Here I look among 13 crystals of space group Immm for one with a net spin moment per atom outside the frozen 4f shells of 0.779 μB within 0.060 μB, calculating each candidate in turn with PBE in VASP 6.6.1.

Earlier calculations give the volume per atom of each candidate, as listed below.

\begin{tabular}{lr}
\hline
candidate & volume per atom (Å³) \\
\hline
HoCr2Fe10 & 12.6 \\
ErFe10Si2 & 12.5 \\
Dy3Co4Sn4 & 20.1 \\
TbFe10Re2 & 13.1 \\
HoFe10Mo2 & 13.2 \\
ErTm2Mg4Ni4 & 19.0 \\
SrTm2Fe6As6 & 16.2 \\
TmFe10Re2 & 13.0 \\
Tb3Ni4Ge4 & 17.0 \\
Sm3Mn4Si4 & 17.8 \\
TbAl6Fe6 & 14.1 \\
Tb2TmAl8Co3 & 17.7 \\
NdV2Fe10 & 13.2 \\
\hline
\end{tabular}

In earlier results for crystals of space group Immm, the net spin moment per atom outside the frozen 4f shells is mostly smaller when the volume per atom is larger. This tells me which candidate to try.

I start with HoCr2Fe10, whose net spin moment per atom outside the frozen 4f shells comes out as 1.322 μB.

To bring the value down I need a larger volume per atom, so I calculate TbAl6Fe6 (14.1 Å³) and find 0.772 μB.

Answer: TbAl6Fe6. Its value of 0.772 μB meets the target after two runs.